Using PBE in Quantum ESPRESSO, I searched for the thickness of a film with (11-20) faces that gives TaNbCN (R3m) a work function of 4.117 eV, within 0.010 eV. My calculations cover 4.7, 6.3, 7.9 and 9.5 Å and nothing else.

Starting at 6.3 Å, I get 3.875 eV. Too low so far. Since a single run does not fix the direction, I run at 7.9 Å as well and get 3.865 eV. The direction was wrong. At 4.7 Å, on the other side, I get 4.115 eV. This result is within the tolerance, which ends the search after three runs.